Our question is this: which biaxial strain in the (001) plane brings the strain normal to the plane of Al5Cu3Pt2 (P4/mmm) to 1.825 %, to within 0.200 %? To find out, we run calculations with PBE in VASP. The available settings are -1.5, -0.75, +0.75 and +1.5 %, and runs can only be done at these values.

The calculation at +0.75 % comes first and gives -1.026 %. The current result is too low. We can use what we know, namely that a crystal that is stretched in a plane usually gets thinner across it, to pick -1.5 % as the next setting. It gives 1.886 %. That is close enough to the target of 1.825 %, so the search stops here after two runs.